## Search over strain along [0001] under uniaxial stress for a set density in Mn6PdIr (P-6m2)

For Mn6PdIr (P-6m2), the strain along [0001] under uniaxial stress is varied until the density comes within 0.01 g/cm³ of 11.12 g/cm³. All runs use PBE in VASP. The settings that can be computed are -1.6, -0.8, 0, +0.8 and +1.6 %.

At +1.6 %, the first result is 10.98 g/cm³. The value so far is too low. It is known that stretching a crystal usually lowers its density. The next setting is therefore 0 %. It gives 11.07 g/cm³.

By a straight line through the last two results, the target lies at about -0.89 %. -0.8 % is the nearest setting that can be used. It gives 11.12 g/cm³. That is within the allowed distance from 11.12 g/cm³. The search is complete.

The table below lists every run in chronological order.

| strain (%) | density (g/cm³) |
|---|---|
| 1.6 | 10.98 |
| 0 | 11.07 |
| -0.8 | 11.12 |